Computational search for a given minimum direct gap in crystals of space group P3m1

Among 9 crystals of space group P3m1, one with a minimum direct gap of 3.142 eV, within 0.100 eV, is sought. The minimum direct gap is calculated for one candidate at a time at the r2SCAN level with the unnamed code. The following table lists the candidates together with their mean nearest-neighbour distance, taken from earlier calculations.

<table>
<tr><th>candidate</th><th>mean nearest-neighbour distance (Å)</th></tr>
<tr><td>Cd2HgSe3</td><td>2.6600</td></tr>
<tr><td>NaLiS2</td><td>2.4522</td></tr>
<tr><td>Cd2HgTe3</td><td>2.8399</td></tr>
<tr><td>Cd2HgS3</td><td>2.5501</td></tr>
<tr><td>YAl2N3</td><td>1.9453</td></tr>
<tr><td>ScAlBN3</td><td>1.7618</td></tr>
<tr><td>Mg6TeSeS4</td><td>2.4863</td></tr>
<tr><td>AlGaIn2P4</td><td>2.4297</td></tr>
<tr><td>Si5PbC6</td><td>1.8991</td></tr>
</table>

Among crystals of space group P3m1, a smaller minimum direct gap has mostly been found together with a larger mean nearest-neighbour distance in earlier work. The selection is guided accordingly.

For Si5PbC6, chosen as the starting candidate, the minimum direct gap is found to be 1.176 eV. The value falls short of the target, so a candidate with a smaller mean nearest-neighbour distance is chosen. For ScAlBN3 (1.7618 Å), 3.160 eV is obtained. With this value, the target of 3.142 eV is reached, and this crystal was taken as the answer after two runs.